### The maximum zone-centre vibration frequency of InSb (zinc blende) as a function of share of Sb replaced by As

This section determines the share of Sb replaced by As at which the maximum zone-centre vibration frequency of InSb (zinc blende) reaches 200.3 cm⁻¹, within 2.0 cm⁻¹. The answer is obtained from PBEsol calculations in the unnamed plane-wave code. The available runs are restricted to the settings 0, 25, 50, 75 and 100 %.

The initial run is made at 0 % and gives 171.6 cm⁻¹. Because the initial run was made at the extreme setting and its value was too low, the search could continue in one direction only. At 25 % the value is 191.0 cm⁻¹. Moving further in the same direction, to 75 %, gives 201.3 cm⁻¹, since the previous step was insufficient. The result agrees with the target of 200.3 cm⁻¹ within the tolerance, so no further run is needed.